## Which crystal fits? A target density among crystals of space group Cmcm that contain oxygen

We search 11 crystals of space group Cmcm that contain oxygen for a density of 7.28 g/cm³, within 0.20 g/cm³. Each candidate needs its own calculation. These use r2SCAN in the unnamed plane-wave code.

For all candidates, the mean atomic mass is known in advance. It is listed below.

| candidate | mean atomic mass (u) |
|---|---|
| Al2SiO5 | 20.26 |
| SrO2 | 39.87 |
| FePbO2 | 73.76 |
| SrMgO2 | 35.98 |
| SrCuO2 | 45.79 |
| SrLa2O4 | 61.35 |
| MgSeO4 | 27.88 |
| CaSO4 | 22.69 |
| YBiSeO2 | 81.77 |
| ScBiSeO2 | 72.98 |
| BaCdSO | 74.45 |

Earlier results for crystals of space group Cmcm that contain oxygen show a trend. Those with a higher mean atomic mass mostly have a higher density. We use this to choose the next candidate.

The first candidate is MgSeO4. Its density comes out as 3.83 g/cm³. This is too low. So we pick a crystal with a higher mean atomic mass: FePbO2, with 73.76 u. It gives 7.42 g/cm³. The result is close enough to the target. This crystal is the answer.